### The biaxial strain in the (0001) plane that gives CdCl2 (R-3m) a chosen birefringence

Runs with PBE+D3(BJ) in VASP 6.6.1 search for the biaxial strain in the (0001) plane that brings the birefringence of CdCl2 (R-3m) to -0.191, within 0.001. The available settings are 0, +1.5, +3 and +4.5 %, and nothing in between can be run.

Run one: 0 %, giving -0.164.

Already at an end of the range, the first run gave a value that is too high. That leaves settings on one side only. Next is +3 %, which gives -0.183.

By a linear estimate, the target lies near +4.3 %. The next run uses the nearest setting, +4.5 %, and returns -0.191.

Here the search ends, since the result is within the tolerance.